## Screening crystals that contain tungsten by Fermi velocity

Among 17 crystals that contain tungsten, I looked for one with a Fermi velocity of 4.763 ×10⁵ m/s, within 0.100 ×10⁵ m/s, calculating the Fermi velocity with PBEsol in VASP for one candidate at a time. The crystal structures had been relaxed beforehand with PBE. For all candidates the mean atomic mass was already available, as follows:

```
candidate,structure,mean atomic mass (u)
TaWMo,P3m1,153.6
MnW,R-3m,119.4
TiWC,P3m1,81.2
NbW,Cmme,138.4
WMoN2,P-3m1,77.0
TaW,Cmmm,182.4
WMo,Cmmm,139.9
NbW2Mo,Imm2,139.1
W3Mo,R-3m,161.9
NbW,P2_1/m,138.4
TaWN2,P-3m1,98.2
NbVW2,P2/m,127.9
HfWSi2,P4/mmm,104.6
VWC,P3m1,82.3
TaW2,Fmmm,182.9
MnW,Cmmm,119.4
HfWSiGe,Pmmm,115.8
```

Earlier results for crystals that contain tungsten show that those with a higher mean atomic mass mostly have a higher Fermi velocity. I used this to guide the choice of candidates. For HfWSi2, the first candidate, the result was 3.856 ×10⁵ m/s. That is too low, so I took a crystal with a higher mean atomic mass next: MnW (R-3m), with a mean atomic mass of 119.4 u. It gave 4.128 ×10⁵ m/s. A linear estimate from the last two results gives a mean atomic mass of about 154.0 u. The closest remaining candidate is TaWMo, with 153.6 u, which gave 7.260 ×10⁵ m/s. From a linear estimate through the last two results, a mean atomic mass of about 126.3 u would be needed. The nearest candidate left was NbVW2, at 127.9 u, giving 4.784 ×10⁵ m/s. That result identifies the crystal I was looking for, and no further candidates were examined.